Pressure as a means of setting the lattice parameter a of NbN (WC type)

At which pressure does the lattice parameter a of NbN (WC type) come to 2.9406 Å, within 0.0020 Å? This question is addressed by PET-OMat-S calculations performed with UPET. The settings considered here are limited to 0, 4, 8 and 12 GPa.

The first calculation, at 0 GPa, gives 2.9773 Å.
The present value is too high. Because pressure usually shortens the lattice parameters, the appropriate next setting is 8 GPa, and this yields 2.9514 Å.
A linear estimate from the two latest runs gives approximately 11.3 GPa. Running at the nearest available setting, 12 GPa, yields 2.9396 Å.
Agreement with 2.9406 Å is thus achieved within the tolerance, concluding the search after three runs.

The runs described above are listed below in the order in which they were carried out.

```
pressure (GPa)   a (Å)
0               2.9773
8               2.9514
12              2.9396
```